Search over biaxial strain in the (010) plane for a target strain normal to the plane in Hf5SnN6 (C2/m)

At what biaxial strain in the (010) plane does the strain normal to the plane of Hf5SnN6 (C2/m) come to -1.561 %, within 0.200 %? To answer this, we ran calculations with MACE-MPA-0 in MACE 0.3.16 at a sequence of settings. The set of settings we were able to run comprises -2.4, -1.2, +1.2 and +2.4 % and nothing else.

The search opened with a run at -2.4 %, which gave 2.288 %. Since a crystal that is stretched in a plane usually gets thinner across it, and the value found so far was too high, the search shifted to +1.2 %, where the result was -1.083 %. The last step went in the right direction but not far enough, so we continued further to +2.4 %, which gave -2.109 %. The settings +1.2 % and +2.4 % are neighbours, and the target of -1.561 % lies between their results, yet both miss it by more than the tolerance allows. The closest result came from +1.2 %, at -1.083 %, and a linear interpolation suggests the target would be reached at about +1.8 %.